Films with (010) faces that contain phosphorus: selecting by electron affinity

Search among 10 films with (010) faces that contain phosphorus for an electron affinity of 4.70 eV, within 0.04 eV. Each electron affinity is calculated separately, with HSE06@PBE in GPAW. Structures: relaxed first with PBE, a separate method. Earlier calculations give the band gap of each candidate:

| candidate | crystal structure | film | band gap (eV) |
|---|---|---|---|
| Ga3AsP2(010) | Imm2 | 11.8 Å | 1.7 |
| Al3As2P(010) | Imm2 | 18.0 Å | 1.7 |
| Al4GaAsP4(010) | Cm | 7.9 Å | 2.1 |
| AlGa2P3(010) | – | 12 Å, P at the surface | 1.9 |
| Al2Ga2AsP3(010) | Cm | 7.8 Å | 2.4 |
| Al2GaAs2P(010) | Imm2 | 18.0 Å | 1.7 |
| Al6As5P(010) | Cm | 6.0 Å | 1.0 |
| Al4SbAsP2(010) | Cm | 10.1 Å | 1.3 |
| Ga4As3P(010) | Cm | 10.1 Å | 1.5 |
| AlGa3As2P2(010) | Cm | 4.0 Å | 2.5 |

For films with (010) faces that contain phosphorus, a larger band gap mostly goes with a smaller electron affinity. We use this to pick the next candidate.

1. First candidate: Al2GaAs2P(010), giving 3.98 eV.
2. The last result is too low. So a crystal with a smaller band gap is next: Al6As5P(010), with 1.0 eV. It gives 4.82 eV.
3. Too high. Next comes a crystal with a larger band gap, Al4SbAsP2(010) (1.3 eV). Result: 4.28 eV.

After three runs, no crystal was found. The wanted crystal should have a band gap from 1.0 eV to 1.3 eV. This follows from the results and from the rule that guided the search. None of the remaining candidates falls in that window. The nearest value came from Al6As5P(010): 4.82 eV.